## Reaching a target volume per atom in Ti3Al (P6_3/mmc) by varying the pressure

The question addressed by these r2SCAN calculations in the unnamed plane-wave code is at which pressure the volume per atom of Ti3Al (P6_3/mmc) equals 16.43 Å³, within a tolerance of 0.20 Å³. Only the settings 0, 4.2, 18, 30 and 45 GPa were available for the runs.

A first calculation at 18 GPa returns 14.69 Å³. At this point the result is too low. It is known that pressure lowers the volume per atom. This points the search toward 0 GPa, where the value is 16.56 Å³. This meets the target of 16.43 Å³ within the tolerance, so the search stops after two runs.